### Searching crystals that contain molybdenum for a target longitudinal speed of sound

We search 17 crystals that contain molybdenum for one with a longitudinal speed of sound of 3.2 km/s, within 0.2 km/s, computing candidates one by one with PET-OMat-S in UPET 0.3.1.

Known values of mean atomic mass for all candidates:

<table>
<tr><th>candidate</th><th>structure</th><th>mean atomic mass (u)</th></tr>
<tr><td>Mo3AsP2</td><td>P-62c</td><td>70.79</td></tr>
<tr><td>ZrFe3Mo3Si6</td><td>Cmm2</td><td>55.01</td></tr>
<tr><td>CrW2MoN4</td><td>Cm</td><td>71.46</td></tr>
<tr><td>Hf2MoCN2</td><td>Imm2</td><td>82.16</td></tr>
<tr><td>TiMoN</td><td>I4_1md</td><td>52.61</td></tr>
<tr><td>Ga12Mo</td><td>Im-3</td><td>71.74</td></tr>
<tr><td>PdMoGe2</td><td>P2_1</td><td>86.91</td></tr>
<tr><td>ZrHfTi3MoN6</td><td>Cm</td><td>49.44</td></tr>
<tr><td>Zr2TaMoB8</td><td>Pmmm</td><td>45.49</td></tr>
<tr><td>TaNbAlMo3</td><td>Cmm2</td><td>98.11</td></tr>
<tr><td>NbMo2CN2</td><td>P3m1</td><td>54.14</td></tr>
<tr><td>NbAl3Mo4</td><td>P4/mmm</td><td>69.71</td></tr>
<tr><td>Mn2MoSi</td><td>Heusler</td><td>58.48</td></tr>
<tr><td>Ta2WMo3C3N3</td><td>P31m</td><td>75.97</td></tr>
<tr><td>TiNbMo2O10</td><td>P4mm</td><td>35.19</td></tr>
<tr><td>MoPb2</td><td>P6_222</td><td>170.12</td></tr>
<tr><td>IrMoO4</td><td>P2_1/c</td><td>58.69</td></tr>
</table>

For crystals that contain molybdenum, earlier results mostly pair a higher mean atomic mass with a lower longitudinal speed of sound. Candidates are picked with this in mind. The first candidate is TaNbAlMo3, with a longitudinal speed of sound of 5.3 km/s. Above target, so we choose a higher mean atomic mass. MoPb2 (170.12 u) gives 3.3 km/s. The search is therefore over: this crystal meets 3.2 km/s.